Here we're looking for the share of P replaced by As that gives InBPN (P3m1) a lattice parameter c of 5.681 Å, within 0.006 Å. The calculations are done with PBEsol in VASP. Keep in mind that the choices are 0, 25, 50, 75 and 100 %. We can't do a run at any other setting.

At 50 %, the result is 5.735 Å. We're over the target. To see which way things go, we try 75 %, and that gives 5.762 Å.

We moved away from the target there, so next we go to 25 %, on the opposite side, which gives 5.706 Å. The linear estimate from the last two runs puts the target at about 3 %. At 0 %, the nearest option, we get 5.678 Å. That lands inside the tolerance around the target of 5.681 Å, so we stop.